The task is to find out at which biaxial strain in the (001) plane the minimum direct gap of HfTiPb2O6 (Fm-3m) equals 2.43 eV, within 0.01 eV, using calculations with PBE+U in SIESTA. One practical point before we go on: calculations can be done only at 0, +0.75, +1.5 and +2.25 %.

At 0 %, the first calculation gives 2.53 eV.

Here is what we know so far: the first run used the end of the range, and its value is too high. The remaining settings all lie on one side of it. Trying +0.75 % next, we get 2.43 eV.

Good, that lies within the tolerance of the target value. The search ends here.